To find the share of Sb replaced by As at which GaAlSb2 (R3m) has a lattice parameter c of 19.6779 Å (within 0.0800 Å), I did a series of PET-MAD-S 1.6 runs with UPET. The set-up only allows runs at 0, 12.5, 50, 75 and 100 %, so I can't check any intermediate values.

Starting at 0 %, I obtained 21.3563 Å. The first run used a setting at one end of the range, and its result was too high. That leaves only the settings on one side, so I tried 12.5 % next, which gave 21.1433 Å. Going by a straight line through the two most recent runs, the target should lie near 98 %. I used the nearest available setting, 100 %, which gave 19.6712 Å. That falls within the tolerance, so no further runs were needed.